Which of 10 crystals of three elements has a density of 5.4 g/cm³, to within 0.1 g/cm³? To answer this, the density is calculated with PBE in the unnamed plane-wave code for one candidate at a time.

For each candidate, the mean atomic mass is already available and is listed below.

| candidate | structure | mean atomic mass (u) |
|---|---|---|
| Ga4SbAs3 | P3m1 | 78 |
| Be2CdTe3 | I-4m2 | 86 |
| Ca7CuF16 | Fm-3m | 27 |
| K3AlO2 | R-3m | 29 |
| LiW3N3 | Pm-3m | 86 |
| Cd3SeS2 | P3m1 | 80 |
| SrSc3Zn | Cmmm | 58 |
| Zn2BeSe3 | P3m1 | 63 |
| Al2GaP3 | P3m1 | 36 |
| AlGa3N2 | P4/mmm | 44 |

For crystals of three elements, earlier results suggest that a higher mean atomic mass usually accompanies a higher density, and the candidates are chosen with this in mind.

The search begins with Ga4SbAs3, whose density is calculated to be 5.1 g/cm³. This result is too low, so a crystal with a higher mean atomic mass is taken next: Cd3SeS2, with a mean atomic mass of 80 u. It gives 4.9 g/cm³. The result for Cd3SeS2 has moved away from the target, contrary to the rule of thumb, which indicates that the mean atomic mass is not the only factor involved. The search nonetheless continues. To raise the result, the search moves to a higher mean atomic mass, selecting Be2CdTe3 (86 u). The value obtained is 5.3 g/cm³. With this value, the crystal meets the target of 5.4 g/cm³ and the search is complete after three runs.